Among 10 crystals of space group I4/mmm that contain oxygen, we look for one with a maximum atomic spin moment of 1.20 μB within 0.09 μB. The maximum atomic spin moment is calculated for one candidate at a time with PBEsol in the unnamed plane-wave code. We list the mean nearest-neighbour distance of the candidates in the table below. The values are taken from earlier calculations.

| candidate | mean nearest-neighbour distance (Å) |
|---|---|
| Ca2Eu2As2O | 2.6011 |
| La2NiO4 | 2.1120 |
| Sr2CrO4 | 2.0718 |
| Lu2NiO4 | 1.9893 |
| Sr2RhO4 | 2.0973 |
| La2Co2Se2O3 | 2.2901 |
| Sr2Fe2Se2OF2 | 2.3535 |
| Ba2Fe2Se2OF2 | 2.4323 |
| Sr2CoCu2S2O2 | 2.2580 |
| La2CoO4 | 2.1214 |

Among crystals of space group I4/mmm that contain oxygen, a larger mean nearest-neighbour distance mostly goes with a larger maximum atomic spin moment. This is known from earlier results. We use it to choose the next candidate.

For La2Co2Se2O3, the first candidate, the maximum atomic spin moment is 2.16 μB. The result is above the target. A smaller mean nearest-neighbour distance is chosen next: Sr2CoCu2S2O2, with 2.2580 Å, which gives 1.56 μB. Since the value is too high, La2CoO4 is taken next for its smaller mean nearest-neighbour distance of 2.1214 Å. The result is 1.31 μB. From a straight line through the last two results, the target lies at a mean nearest-neighbour distance of about 2.0613 Å. The next candidate is Sr2CrO4, with 2.0718 Å. Its result is 1.47 μB. Sr2CrO4 does not follow the rule of thumb, as its result moved away from the target. Other factors besides the mean nearest-neighbour distance play a role. Since the value is too high, Lu2NiO4 is taken next for its smaller mean nearest-neighbour distance of 1.9893 Å. The result is 1.14 μB. This crystal meets the target within the tolerance. The search is complete.